### Screening crystals that contain arsenic by volume per atom

Using VASP 6.6.1 at the r2SCAN+rVV10 level, we looked for a crystal among 15 crystals that contain arsenic whose volume per atom is 21.0 Å³, within 0.7 Å³, one calculation at a time.

The mean atomic mass is already known for each candidate:

| candidate | structure | mean atomic mass (u) |
|---|---|---|
| GaBAs2 | P-6m2 | 57.59 |
| NaMgAs | P4/nmm | 40.74 |
| MoAs2 | I4/mmm | 81.93 |
| ScInAsCl | R3m | 67.54 |
| In4AsPN2 | P-42m | 74.15 |
| LaAs | rock salt | 106.92 |
| GaBAs2 | Aem2 | 57.59 |
| GaIn3As4 | Pmm2 | 89.23 |
| InSbAsN | P3m1 | 81.38 |
| As2O3 | Fd-3m | 39.57 |
| ScAlAs2 | P4/mmm | 55.45 |
| LaAsI6 | R3 | 121.90 |
| GaBAsP | R3m | 46.61 |
| Ca3SbAs | Pm-3m | 63.38 |
| Ga2InSbAs2 | P3m1 | 87.64 |

Earlier results for crystals that contain arsenic suggest that the volume per atom is mostly larger where the mean atomic mass is higher, and the search uses this as a guide.

For InSbAsN, the first candidate, the volume per atom is 22.4 Å³.

The value is too high, so the next candidate, In4AsPN2, has a lower mean atomic mass (74.15 u). It yields 20.6 Å³.

This crystal matches the target of 21.0 Å³, and the search stops.